We look for a minimum direct gap of 3.4 eV, within 0.2 eV, among 13 crystals that contain zirconium. Each candidate is calculated separately. The method is r2SCAN+D3(BJ), the unnamed program. We start from the mean atomic mass, which is known for all candidates:

```
candidate,structure,mean atomic mass (u)
SrZrSO2,P4/mmm,49
ZrTiO4,Pmma,34
Zr3HfSe12,Cm,87
ZrSiO4,I4_1/amd,31
ZrTiSe2S2,P3m1,60
Zr3HfO8,P-4m2,48
Zr3TiO8,Pm-3m,37
ZrHf3S8,P-3m1,74
Zr3HfO8,P-42m,48
ZrHf2S6,P-3m1,71
ZrSnS4,P-3m1,56
Na2La2Zr3O10,I4/mmm,45
ZrHf2TiO8,C222,52
```

Earlier results for crystals that contain zirconium show a pattern. Those with a higher mean atomic mass mostly have a smaller minimum direct gap. We use this to choose the next candidate.

Our first choice is Zr3HfO8 (P-4m2). The calculated minimum direct gap is 4.7 eV. Too high. We need a higher mean atomic mass, so we take ZrTiSe2S2 (60 u). It gives 0.4 eV. The straight line through the last two results reaches the target at a mean atomic mass of about 52 u, and ZrHf2TiO8 (52 u) is closest among those left. It gives 3.4 eV. With this crystal the search is complete.